The aim here is to find the biaxial strain in the (0001) plane at which Ga2TeSe (P3m1) has a mean nearest-neighbour distance of 2.5122 Å, to within 0.0010 Å, using PBE+D3(BJ) in GPAW. Runs are only possible at the following settings: -1.6, -0.8, 0, +0.8 and +1.6 %.

The search begins at 0 %, with a result of 2.5168 Å. So far the value is too high. Since stretching a crystal usually moves its atoms apart, the next run moves to the side that this points to, with -1.6 %, and gives 2.5065 Å.

A straight line through the last two runs reaches the target at about -0.71 %. The nearest available setting is -0.8 %, which gives 2.5115 Å. This is close enough to the target of 2.5122 Å, within the tolerance, and the search ends after three runs.